For In3Te4 (R-3m), the aim is a volume per atom of 30.603 Å³, within 0.030 Å³, and the quantity to be varied is the biaxial strain in the (0001) plane. The calculations were carried out at the PBE+D3(BJ) level in VASP 6.6.1. Calculations are, however, available only at 0, +0.8, +1.6 and +2.4 %, so the answer must be drawn from these settings alone.

Starting at 0 %, one obtains 30.223 Å³. It is known that stretching a crystal usually gives it more volume. As the result obtained so far is too low, the search moves accordingly to +0.8 %, where the value is 30.427 Å³. On a linear estimate, the target should be met at approximately +1.49 %. The closest setting on offer is +1.6 %, and there the result is 30.615 Å³. The target of 30.603 Å³ is thereby met to within the tolerance, and the search stops here.